This search looks among 15 crystals of four elements for one whose Debye temperature is 104.5 K within 20.0 K, calculating candidates one by one with PET-OMat-S in UPET.

The volume per atom of each candidate is known from earlier calculations and is listed in the following table.

```
candidate,volume per atom (Å³)
Al3GaIn4N8 (Cm),13.3
TiTaV2C4 (C2/m),9.9
TiMn6Al3As3 (P-6m2),14.0
MgZn2Se2S (Cmc2_1),23.5
LaFe2BiO6 (R-3),15.4
CdPb4Te4Se (R3m),32.9
Al6Ni2CuPt (P3m1),14.8
CoPdSiGe (Pm),14.0
K2ZrMoO6 (P4/mmm),13.6
ZnCd4Te3S2 (R3m),30.7
BaFeCuAs2 (I-4m2),21.1
LiY2ZnIn2 (P-6m2),23.3
Pd3PtIr2Ge3 (Pm),15.5
ZnCd2Hg2S5 (Imm2),25.2
ScAl2Ga2N5 (C2/m),9.6
```

For crystals of four elements, earlier results indicate that the Debye temperature is mostly lower where the volume per atom is larger, and the search made use of this. We begin with K2ZrMoO6, which gives 632.3 K. With the result too high, the search moves to CdPb4Te4Se, whose volume per atom of 32.9 Å³ is larger, and obtains 116.9 K. That places it within the tolerance, and the search concludes after two runs.